# Finding the biaxial strain in the (11-20) plane that gives SiGe (R3m) a target volume per atom

Target: a volume per atom of 20.944 Å³ for SiGe (R3m), within 0.040 Å³. I vary the biaxial strain in the (11-20) plane and calculate with PBEsol, using VASP 6.6.1. I have no settings other than -3, -2, -1 and 0 % to work with.

I start at -2 %. It gives 20.667 Å³.

I need to correct a value that is too low. Given that stretching a crystal usually gives it more volume, the setting to try is 0 %. It yields 21.287 Å³.

A linear estimate gives about -1.1 %. I take -1 %, the nearest setting, and get 20.972 Å³.

That is within the tolerance, so I stop here.